Target minimum direct gap 6.58 eV, tolerance 0.10 eV, among 17 crystals that contain barium. Calculations one candidate at a time, PBEsol in GPAW. Formation energy of each candidate, from earlier calculations:

| candidate | formation energy (eV/atom) |
|---|---|
| Ba3ZrTi2O9 (P4mm) | -3.2361 |
| BaMg2Sb2 (P-3m1) | -0.7808 |
| BaSrTiSnO6 (Pmmm) | -2.7479 |
| Ba2SnS3 (P-3m1) | -1.5287 |
| BaLiSb (P6_3/mmc) | -0.9577 |
| BaSrZr2O6 (R3m) | -3.3595 |
| BaHf2PbO6 (Pmm2) | -2.9785 |
| BaSiO3 (cubic perovskite) | -2.6070 |
| BaInAs (P3m1) | -0.7142 |
| BaTi2SnO6 (Imm2) | -2.7553 |
| BaSrZrSnO6 (F-43m) | -2.8542 |
| BaZrAl2O6 (R32) | -2.9473 |
| Ba2LaAsO6 (Fm-3m) | -2.5927 |
| BaNaCeNbO6 (F-43m) | -2.8571 |
| Ba3ZrPb2O9 (P-3m1) | -2.3184 |
| Ba3Ti2SnO9 (P4/mmm) | -2.8848 |
| Ba2CaF6 (P-3m1) | -3.8461 |

Among crystals that contain barium, those with a higher formation energy have mostly had a smaller minimum direct gap in earlier results. The choice follows this trend.

The first candidate, BaMg2Sb2, gives 1.53 eV.

Since the value is below the target, BaSrZr2O6 follows, with its lower formation energy of -3.3595 eV/atom. It gives 3.26 eV.

A lower formation energy should raise the result. Candidate Ba2CaF6 (-3.8461 eV/atom) gives 6.54 eV.

That matches the target within tolerance. The search ends with this crystal.